### Target band gap of Al6GaInN8 (Pm) and the corresponding strain along [010] under uniaxial stress

For Al6GaInN8 (Pm), the strain along [010] under uniaxial stress that brings the band gap to 3.856 eV within 0.010 eV was sought through calculations with HSE06@PBE in GPAW. Prior to these calculations, the structures were relaxed with PBEsol. Only the values -2.4, -1.2, 0, +1.2 and +2.4 % can be sampled in the calculations.

At 0 %, the first calculation yielded 3.771 eV. As the value was too low and the direction of change was not yet known, a second run was made at -2.4 %. It gave 3.654 eV. According to a straight line through the two latest results, the target lies at about +1.7 %. At +1.2 %, the nearest possible setting, 3.816 eV was obtained. By a linear estimate, the target is reached at about +2.1 %. The run at the nearest setting, +2.4 %, yielded 3.852 eV. The target of 3.856 eV was thus met within the tolerance, and no further runs were made.